Here is how I searched the 10 crystals that contain lead for one with a band gap of 2.2 eV, to within 0.1 eV. Each band gap was calculated separately with r2SCAN in VASP. For the structures, I took the ones previously relaxed with PBEsol. The mean atomic mass was known beforehand for all candidates, and I have listed it in the table below.

| candidate | structure | mean atomic mass (u) |
|---|---|---|
| MgPbSe2 | R-3m | 97.36 |
| ZrTi2Pb3O9 | Pm | 63.50 |
| NbPb2SbTe6 | P-3m1 | 139.47 |
| Ge9Pb | R3m | 86.09 |
| HfSnPb2O6 | P4/mmm | 80.76 |
| Rb2SnPbIBr5 | Pmmm | 102.33 |
| Ge3PbS4 | Cm | 69.17 |
| HfPbO2 | R3m | 104.42 |
| ZrSn2PbO6 | Fm-3m | 63.18 |
| Zr2Ge2PbC | I-4m2 | 91.15 |

Among crystals that contain lead, a higher mean atomic mass has mostly gone with a smaller band gap in earlier results, which helped decide which candidate to try.

My first choice was Zr2Ge2PbC, and its band gap turned out to be 0.0 eV.

This was too low, which called for a lower mean atomic mass. I chose ZrSn2PbO6 at 63.18 u, and the result was 2.2 eV.

This is therefore the crystal the search was meant to find, reached after two runs.